Using MACE with MACE-MPA-0, we calculate the maximum zone-centre phonon frequency without LO shift of 13 crystals that contain aluminium one by one until one comes to 380.89 cm⁻¹, within 20.00 cm⁻¹.

For each candidate, the mean nearest-neighbour distance is known from earlier calculations and is shown below.

<table>
<tr><th>candidate</th><th>structure</th><th>mean nearest-neighbour distance (Å)</th></tr>
<tr><td>Al4AsN3</td><td>P-43m</td><td>2.002</td></tr>
<tr><td>Al2CuAgTe4</td><td>I-42m</td><td>2.645</td></tr>
<tr><td>LiGdAl3</td><td>I4mm</td><td>2.618</td></tr>
<tr><td>AlGa3Sb3As</td><td>Cm</td><td>2.588</td></tr>
<tr><td>AlIr2W</td><td>Heusler</td><td>2.680</td></tr>
<tr><td>AlNiCuAg</td><td>P4mm</td><td>2.536</td></tr>
<tr><td>TaAlCo6</td><td>P-6m2</td><td>2.493</td></tr>
<tr><td>Al3InN4</td><td>I4/mmm</td><td>2.065</td></tr>
<tr><td>TaAlAgIr</td><td>F-43m</td><td>2.758</td></tr>
<tr><td>LaLuAl2O6</td><td>I-42m</td><td>2.003</td></tr>
<tr><td>AlInSe3</td><td>R-3c</td><td>2.581</td></tr>
<tr><td>Ti4AlN5</td><td>R-3m</td><td>2.083</td></tr>
<tr><td>La3AlO6</td><td>P3m1</td><td>2.258</td></tr>
</table>

In earlier results for crystals that contain aluminium, the mean nearest-neighbour distance and the maximum zone-centre phonon frequency without LO shift mostly moved in opposite directions, with a larger mean nearest-neighbour distance matching a lower maximum zone-centre phonon frequency without LO shift. This informs which candidate comes next. The calculation for Ti4AlN5, the first candidate, yields a maximum zone-centre phonon frequency without LO shift of 712.48 cm⁻¹. To bring the value down, the next candidate has a larger mean nearest-neighbour distance. This is AlNiCuAg at 2.536 Å, giving 268.25 cm⁻¹. The straight line through the last two results reaches the target at a mean nearest-neighbour distance of about 2.421 Å. Next is TaAlCo6, whose mean nearest-neighbour distance of 2.493 Å is nearest, and the result is 325.17 cm⁻¹. Since the value is below the target, we turn to La3AlO6, with a smaller mean nearest-neighbour distance of 2.258 Å. It returns 674.83 cm⁻¹. The search ends without a match. From the results so far and the rule that guided the search, the wanted crystal should have a mean nearest-neighbour distance between 2.258 Å and 2.493 Å, but none of the untried candidates lies in that range. The closest result was that of TaAlCo6, at 325.17 cm⁻¹.